# Identifying a crystal with a set effective electron mass among crystals that contain indium

Which of 13 crystals that contain indium has an effective electron mass of 0.16 mₑ, within 0.01 mₑ? We calculate effective electron mass for one candidate at a time, at the LDA level with SIESTA. Before the present calculations, each structure was relaxed with r2SCAN.

For each candidate, the minimum direct gap from earlier calculations is shown below.

```
candidate   structure  minimum direct gap (eV)
AlIn5As2P4       P3m1                    0.353
Al3GaInP5         R3m                    1.274
Sc3In4BN8        P3m1                    0.563
Y2In3BN6           Cm                    0.865
Al3InSe6           Cm                    0.553
AlGaInP3       P6_3mc                    0.919
YSc2InN4         C2/m                    1.192
Y2AlIn3N6          Cm                    0.521
Ga5InN6          P3m1                    0.804
ScInO3       P6_3/mmc                    2.297
InHO2          Pmn2_1                    1.843
Sc3In2N5         Immm                    0.965
Sc2AlInO6          R3                    3.918
```

The choice of candidates relies on a trend from earlier results for crystals that contain indium: a larger minimum direct gap mostly goes with a larger effective electron mass. For Sc2AlInO6, the first candidate, the calculated effective electron mass is 0.51 mₑ. Since the value is too high, Al3GaInP5 is tried next, having a smaller minimum direct gap of 1.274 eV. It yields 0.35 mₑ. Next is Y2AlIn3N6, whose minimum direct gap of 0.521 eV is smaller. Its result is 0.09 mₑ. From a straight line through the two latest points, the target lies near a minimum direct gap of 0.724 eV. We calculate Ga5InN6, at 0.804 eV, and obtain 0.13 mₑ. A straight line through the last two results puts the target at a minimum direct gap of about 1.016 eV. Closest among those left is Sc3In2N5 (0.965 eV), which gives 0.28 mₑ. A smaller minimum direct gap is needed, and Y2In3BN6 (0.865 eV) is calculated next, returning 0.23 mₑ. Combining the completed calculations with the search criterion places the minimum direct gap of the sought crystal between 0.804 eV and 0.865 eV. None of the untested candidates lies within this window. Among the crystals computed so far, Ga5InN6 came closest, with 0.13 mₑ.